**Finding a crystal with the wanted minimum direct gap among crystals of two elements**

Out of 12 crystals of two elements, I wanted one whose minimum direct gap came to 4.03 eV within 0.10 eV. I ran LDA (VWN) calculations in FLEUR, one candidate after another. I used structures that had been relaxed beforehand with r2SCAN+D3(BJ).

For every candidate the mean atomic mass was already available, as listed below.

<table>
<tr><th>candidate</th><th>structure</th><th>mean atomic mass (u)</th></tr>
<tr><td>AuCl3</td><td>P2_1/c</td><td>76</td></tr>
<tr><td>PbBr4</td><td>P-43m</td><td>105</td></tr>
<tr><td>RuS2</td><td>Pa-3</td><td>55</td></tr>
<tr><td>BaO</td><td>P4/nmm</td><td>77</td></tr>
<tr><td>WSe2</td><td>P6_3/mmc</td><td>114</td></tr>
<tr><td>SnS2</td><td>P6_3mc</td><td>61</td></tr>
<tr><td>HgBr2</td><td>P4_2/nmc</td><td>120</td></tr>
<tr><td>MgCl2</td><td>Pmma</td><td>32</td></tr>
<tr><td>SiSe2</td><td>Ibam</td><td>62</td></tr>
<tr><td>BeSe</td><td>P-3m1</td><td>44</td></tr>
<tr><td>HfS2</td><td>P2_1/m</td><td>81</td></tr>
<tr><td>InTe</td><td>P6_3/mmc</td><td>121</td></tr>
</table>

Earlier results for crystals of two elements showed that those with a higher mean atomic mass mostly had a smaller minimum direct gap, so I used that to guide the choice.

The search began with HfS2, for which I got 1.15 eV. The result was below the target, so the next candidate needed a lower mean atomic mass. I chose MgCl2 (32 u), which gave 4.07 eV. The result was within the tolerance, so the search among the crystals ended here after two runs.